### Screening crystals that contain aluminium for a target transverse speed of sound

The aim is to identify which of 9 crystals that contain aluminium has a transverse speed of sound of 3.119 km/s, within 0.050 km/s. The transverse speed of sound is calculated for one candidate at a time, using PET-OMat-S in UPET. The volume per atom of each candidate is known from earlier calculations and is listed below.

| candidate | structure | volume per atom (Å³) |
|---|---|---|
| AlB2PN2 | P3m1 | 9.608 |
| TaNbAl2O8 | Imm2 | 10.654 |
| Al5Ga3As5N3 | Cm | 18.997 |
| LuAl2 | cubic Laves | 19.427 |
| AlGa2Bi3 | P6_3mc | 33.839 |
| Al3CoNiRh | P4mm | 12.427 |
| YAlIn2N4 | C2/m | 12.391 |
| ZrHfAlAsTe2 | P-4m2 | 21.870 |
| Al6NiCu2Ru3 | Cmmm | 13.233 |

Among crystals that contain aluminium, a larger volume per atom has mostly been found together with a lower transverse speed of sound in earlier results, and the search is directed accordingly.

Al6NiCu2Ru3 is taken as the first candidate. The calculated transverse speed of sound is 3.659 km/s. Being above the target, this result points to a crystal with a larger volume per atom. LuAl2, whose volume per atom is 19.427 Å³, gives 3.114 km/s. This crystal meets the criterion, and no further candidates need to be examined.